The search runs over 12 crystals of space group I-42d. The target band gap is 1.14 eV, within 0.08 eV. One candidate at a time gets an MS1 calculation in VASP. The table below lists the volume per atom for each candidate. These values come from earlier calculations.

<table>
<tr><th>candidate</th><th>volume per atom (Å³)</th></tr>
<tr><td>MgTiN2</td><td>12.549</td></tr>
<tr><td>SiPbAs2</td><td>25.187</td></tr>
<tr><td>MgGeAs2</td><td>24.991</td></tr>
<tr><td>TiZnN2</td><td>12.109</td></tr>
<tr><td>CdSiAs2</td><td>24.073</td></tr>
<tr><td>SiSnP2</td><td>21.615</td></tr>
<tr><td>CdSnP2</td><td>25.802</td></tr>
<tr><td>Al2GeSe</td><td>23.903</td></tr>
<tr><td>GePbAs2</td><td>26.260</td></tr>
<tr><td>CdSiP2</td><td>21.332</td></tr>
<tr><td>MgGeP2</td><td>22.122</td></tr>
<tr><td>GaAuTe2</td><td>29.521</td></tr>
</table>

For crystals of space group I-42d, a larger volume per atom mostly goes with a smaller band gap. That is what earlier results show. So it guides which candidate we pick.

Take GePbAs2 first. It gives 0.00 eV.

Below target. We go to CdSiP2, with its smaller volume per atom of 21.332 Å³, and get 1.81 eV.

A linear estimate from the last two points says the volume per atom should be about 23.156 Å³. The closest remaining candidate is Al2GeSe, with 23.903 Å³. Its result is 1.65 eV.

The value is above the target. Next comes a crystal with a larger volume per atom: CdSnP2, at 25.802 Å³. Its result is 0.72 eV.

Use the last two results for a linear estimate. It gives a volume per atom near 24.944 Å³. The best match left is MgGeAs2, at 24.991 Å³, which gives 1.16 eV.

That result falls inside the tolerance. The search ends here with this crystal, after five runs.